You wanted to know what biaxial strain in the (11-20) plane brings the minimum direct gap of GaInO3 (R3c) to 1.672 eV, give or take 0.020 eV. I ran LDA calculations in CP2K 2026.2 to find out. I should mention that I'm limited to -1.6, -0.8, 0, +0.8 and +1.6 %, and runs at any other setting aren't possible.

The first run, at 0 %, gave 1.802 eV.

That is above the target. To see which way the value moves, a second run was needed, and at −1.6 % it gave 1.900 eV.

Fitting a straight line to the last two runs points to about +2.12 %. The run at +1.6 %, as close to that as the settings allow, gave 1.629 eV.

A linear estimate from the last two points puts the target at roughly +1.09 %, so the next run was at +0.8 %, the closest available setting, giving 1.717 eV.

None of the available settings gets within the tolerance. The target of 1.672 eV sits between the results for +0.8 % and +1.6 %, adjacent settings, and the better of them is +1.6 % with 1.629 eV. A linear interpolation suggests the target would be reached at about +1.21 %.